Effect of pressure on the volume per atom of WSeS (P-6m2)

Calculations with GFN1-xTB in tblite 0.8.0 locate the pressure that brings the volume per atom of WSeS (P-6m2) to 17.750 Å³, within 0.090 Å³. Results are available solely for 0, 1.5, 3 and 4.5 GPa.

The search starts at 0 GPa, with 17.907 Å³. The value so far is too high. Since pressure lowers the volume per atom, the next run uses 1.5 GPa, which gives 17.465 Å³. Neither 0 GPa nor 1.5 GPa, adjacent among the available settings, gives a result within the tolerance of the target value, although the target of 17.750 Å³ lies between them. The best available is 0 GPa, at 17.907 Å³. The straight line joining the two results meets the target at about 0.5 GPa.